**Finding the pressure that gives H3SeC4 (P2_1/c) a chosen lattice parameter a**

This search looks for the pressure that gives H3SeC4 (P2_1/c) a lattice parameter a of 9.43 Å ± 0.02 Å. The runs are made with HSE06+D3 in VASP 6.6.1. The available settings are limited to 0, 2, 3 and 4 GPa.

The first run is at 2 GPa and gives 9.22 Å. So far the value is too low. It is known that pressure usually shortens the lattice parameters. This points to 0 GPa as the next setting. The result is 9.42 Å. The result is close enough to the target. No further runs are needed.